## Screening crystals of space group P4/nmm for a target maximum zone-centre phonon frequency without LO shift

Which of 9 crystals of space group P4/nmm has a maximum zone-centre phonon frequency without LO shift of 353.90 cm⁻¹, within 20.00 cm⁻¹? The maximum zone-centre phonon frequency without LO shift is calculated with PBEsol in the unnamed plane-wave code, one candidate at a time.

The table gives the known mean atomic mass of every candidate.

| candidate | mean atomic mass (u) |
|---|---|
| VSiGe | 51 |
| PbIF | 118 |
| PbClF | 87 |
| PbBrF | 102 |
| TaRuGe | 118 |
| HfTiC2 | 63 |
| CaMgBiF | 73 |
| ZrTaSi | 100 |
| KLaHfO4 | 60 |

Among crystals of space group P4/nmm, a higher mean atomic mass has mostly gone with a lower maximum zone-centre phonon frequency without LO shift in earlier results, and the search uses this.

HfTiC2 comes first and gives 690.10 cm⁻¹. Above the target. Next is ZrTaSi, whose mean atomic mass is higher at 100 u, with a result of 357.82 cm⁻¹. This crystal matches the target value 353.90 cm⁻¹, so the search stops after two runs.